# Searching crystals of space group P2/m for a wanted maximum zone-centre phonon frequency without LO shift

Which of 8 crystals of space group P2/m has a maximum zone-centre phonon frequency without LO shift of 260 cm⁻¹, within 8 cm⁻¹? We calculate the maximum zone-centre phonon frequency without LO shift with PBEsol in VASP 6.6.1, one candidate at a time.

Earlier calculations give us a starting point: the mean nearest-neighbour distance of each candidate, shown in the table below.

\begin{tabular}{lr}
\hline
candidate & mean nearest-neighbour distance (Å) \\
\hline
Al5Ni & 2.631 \\
Y2GaInN4 & 2.290 \\
NaLaMg4Sb4 & 2.922 \\
ScAg2SbS4 & 2.648 \\
GaAlP2 & 2.295 \\
PtSnS4 & 2.408 \\
LiAg2 & 2.757 \\
TiMo3 & 2.666 \\
\hline
\end{tabular}

Among crystals of space group P2/m, a larger mean nearest-neighbour distance usually goes with a lower maximum zone-centre phonon frequency without LO shift, according to earlier results. This helps us decide which candidate to try next.

First up is LiAg2. Its maximum zone-centre phonon frequency without LO shift is 349 cm⁻¹. That is too high, so next we take a crystal with a larger mean nearest-neighbour distance: NaLaMg4Sb4, whose mean nearest-neighbour distance is 2.922 Å. It gives 259 cm⁻¹. This is the crystal we were looking for.